At which share of Ga replaced by B does the maximum zone-centre vibration frequency of GaAs (zinc blende) reach 262.8 cm⁻¹, within 20.0 cm⁻¹? This question is answered by calculations with PBEsol in GPAW 26.7.0. The setup permits calculations at 0, 25, 50, 75 and 100 %, and no other values can be chosen.

The first run, at 25 %, gives 524.5 cm⁻¹. This is too high. Since a single run does not show in which direction to proceed, a second run is made at 50 %. It gives 606.1 cm⁻¹. The value moved away from the target. The search therefore turns to 0 %, on the other side, which gives 267.8 cm⁻¹. The result falls within the tolerance, and the search stops after three runs.